The goal is to find which of 13 crystals of space group Fm-3m has a band gap of 2.51 eV, within 0.20 eV. The band gap is calculated with HSE06@PBE in GPAW 26.7.0, one candidate at a time. The structures used here come from an earlier relaxation with PBEsol. The mean atomic mass does not need to be calculated. The table lists it for every candidate.

```
candidate   mean atomic mass (u)
Cs2AlAgF6                     51
Cs2TeCl6                      67
Sr2ZrGeO6                     44
Rb2NaYCl6                     50
Rb2PbCl6                      66
K2TeCl6                       46
NaSr2IO6                      42
Cs2NaInF6                     52
Rb2TeBr6                      86
CsRbCd2Br6                    92
Rb2TeCl6                      57
Ba2MgTeO6                     52
Cs2LiSbCl6                    61
```

Earlier results for crystals of space group Fm-3m show a trend. Those with a higher mean atomic mass mostly have a smaller band gap. We use this to guide the choice.

The first candidate is Sr2ZrGeO6. Its band gap comes out as 6.34 eV.

This result is too high. So the next candidate should have a higher mean atomic mass. I chose Rb2TeBr6, with a mean atomic mass of 86 u. It gives 2.49 eV.

The target of 2.51 eV is met within the tolerance. The search over crystals took two runs.